The task is to find, among 13 crystals of space group P-3m1 that contain sulfur, a crystal with a maximum zone-centre phonon frequency without LO shift of 374.4 cm⁻¹, within 6.0 cm⁻¹. The maximum zone-centre phonon frequency without LO shift is computed for one candidate after another, using PBEsol in Quantum ESPRESSO. The table lists the volume per atom of each candidate. These values come from earlier calculations.

```
candidate	volume per atom (Å³)
BaCa2S3	25.272
SnPb2S3	24.957
Y2S3	22.565
BaAg2S2	22.928
Ca3SeS2	23.271
Zr2SN2	14.245
Hf2As2S	21.433
SrCa2S3	23.703
Sr3SeS2	27.593
CdPb2S3	23.470
AlAuS2	16.989
Mg2ZnS3	16.840
Ba3SeS2	32.974
```

Earlier results for crystals of space group P-3m1 that contain sulfur show a trend. Those with a larger volume per atom mostly have a lower maximum zone-centre phonon frequency without LO shift. We use this to guide the choice.

We start with BaCa2S3. The calculation gives 299.1 cm⁻¹. The result falls short of the target. The next candidate should have a smaller volume per atom. We take Hf2As2S, whose volume per atom is 21.433 Å³, and obtain 283.9 cm⁻¹. The rule of thumb fails for Hf2As2S. Its result lies further from the target. The volume per atom is only a rough guide, and we continue. We are below the target. We therefore move to a smaller volume per atom. The candidate Mg2ZnS3 has 16.840 Å³ and gives 378.5 cm⁻¹. That is close enough to 374.4 cm⁻¹. This crystal is our answer.